In search of the right strain along [001] under uniaxial stress: the uniaxial stress of NiPd2IrGe2 (P-4m2)

Calculations with PBE, performed in VASP, are used to locate the strain along [001] under uniaxial stress at which NiPd2IrGe2 (P-4m2) has a uniaxial stress of -3.1 GPa, within 0.3 GPa. Within this study, a crystal can be computed at -1.6, -0.8, +0.8 and +1.6 % only.

The search begins at +1.6 %, where the result is 2.8 GPa. It is well established that more stretching needs more tensile stress. As the current result was too high, the setting -0.8 % was the sensible next choice, and it returned -1.5 GPa.

The two latest results, joined by a straight line, suggest about -1.69 %. At -1.6 %, the closest available value, the calculation gives -3.0 GPa. With this result inside the tolerance, the search is complete after three runs.